Finding the strain along [010] under uniaxial stress at which SiSn2 (Imma) reaches a target volume per atom

The question is at which strain along [010] under uniaxial stress the volume per atom of SiSn2 (Imma) reaches 29.765 Å³, within 0.010 Å³. We answer it with PET-MAD-S 1.6 calculations in UPET. Any run has to use one of -0.5, 0, +0.5 and +1 %. Settings in between are not available.

The first calculation is at 0 %, and it gives 29.697 Å³. So far the result is too low. The physics helps here: stretching a crystal usually gives it more volume. Following that, we run +0.5 % and obtain 29.761 Å³. This is close enough to 29.765 Å³, within the tolerance. The search ends after two runs.